The task is to find, among 8 crystals that contain iridium, a crystal with a formation energy of -1.800 eV/atom, within 0.080 eV/atom. The formation energy is computed for one candidate after another, using PBE in VASP 6.6.1.

We already know the mean nearest-neighbour distance for every candidate from earlier calculations. They are collected in the following table.

| candidate | structure | mean nearest-neighbour distance (Å) |
|---|---|---|
| LaIr2As2 | P4/nmm | 2.65 |
| Ni2Ir4Ge3 | Amm2 | 2.51 |
| K6CrIrF12 | R-3m | 2.27 |
| Ni3IrSi2Ge2 | Pm | 2.34 |
| Ir4SiGe3 | I4mm | 2.52 |
| PdIr3SiGe | Pmma | 2.50 |
| NbV2IrO8 | C2/m | 1.96 |
| PdIr4Si | P-6m2 | 2.55 |

For crystals that contain iridium, earlier results link the mean nearest-neighbour distance to the formation energy. A larger mean nearest-neighbour distance mostly comes with a higher formation energy. The search follows this trend. A first calculation for K6CrIrF12 yields a formation energy of -2.526 eV/atom. This is too low. So we choose a crystal with a larger mean nearest-neighbour distance: PdIr3SiGe, with 2.50 Å. It gives -0.201 eV/atom. We draw a straight line through the last two results. It reaches the target near a mean nearest-neighbour distance of 2.34 Å. The closest candidate left is Ni3IrSi2Ge2 (2.34 Å), which gives -0.437 eV/atom. Step one is to fix the range. By the search rule and the results so far, the mean nearest-neighbour distance of the wanted crystal lies between 2.27 Å and 2.34 Å. Step two is to compare the untried candidates with this range. No candidate falls within it. The closest result stays with K6CrIrF12, at -2.526 eV/atom.